The question was at which biaxial strain in the (001) plane the band gap of KNa2Sb (Heusler) comes to 1.48 eV, within 0.01 eV. I answered it by calculations with HSE06@PBE in GPAW. The calculations used crystal structures that had previously been relaxed with PBEsol. As it stands, we can compute results at -1.6, -0.8, 0, +0.8 and +1.6 % and at no other settings.

At +1.6 %, the first calculation gave 1.33 eV. +0.8 % was tried next, because the first run, made at the end of the range of settings, gave a value that was too low and left candidates on one side only. It gave 1.39 eV. The direction was right, though the step was too small. A run further on, at 0 %, gave 1.45 eV. This was a step in the right direction but not a sufficient one, so I went on to −0.8 %. It gave 1.48 eV. With this result the target is met within the tolerance, after four runs.

The runs described above are listed below in the order in which they were made.

| strain (%) | band gap (eV) |
|---|---|
| 1.6 | 1.33 |
| 0.8 | 1.39 |
| 0 | 1.45 |
| −0.8 | 1.48 |